Using PBE in VASP, we go through 13 films that contain antimony one by one, looking for a maximum atomic spin moment of 2.4 μB within 0.1 μB. We already have the density of states near the Fermi level for all candidates from earlier calculations. Here they are:

| candidate | crystal structure | film | DOS within 0.2 eV of the Fermi level (states/eV per atom) |
|---|---|---|---|
| Fe3Ni2Sb10(001) | – | 8 Å, Ni at the surface | 0.887 |
| MnPtSb(110) | half-Heusler | 8.8 Å | 0.382 |
| Mn2BiSb(11-20) | P-6m2 | 6.3 Å | 0.500 |
| Mn4Al2BiSb(100) | – | 10 Å, Bi at the surface | 0.749 |
| FeSb2(001) | – | 8 Å, Fe at the surface | 0.934 |
| Cr3GeSb2(10-10) | – | 10 Å, Ge at the surface | 0.635 |
| Fe3Sn2Sb4(010) | – | 10 Å, Sn at the surface | 0.918 |
| MnSb3P(110) | – | 8 Å, P at the surface | 0.488 |
| MnCrAlSb(001) | P2_1 | 5.0 Å | 0.860 |
| Mn3SbP2(001) | – | 9 Å, Sb at the surface | 0.689 |
| Cr2SbAs(11-20) | P-6m2 | 3.8 Å | 0.466 |
| FeRh2Sb(100) | I4/mmm | 6.1 Å | 0.920 |
| MnNiSb(110) | half-Heusler | 8.4 Å | 0.335 |

Past results for films that contain antimony point the way: a higher density of states near the Fermi level has mostly come with a smaller maximum atomic spin moment, and the choice follows from that.

1. The search begins with FeRh2Sb(100). Its maximum atomic spin moment is 3.0 μB.
2. Being too high, this points towards a higher density of states near the Fermi level. The candidate FeSb2(001), with a density of states near the Fermi level of 0.934 states/eV per atom, gives 2.3 μB.

So this is the one, and no further candidates need checking.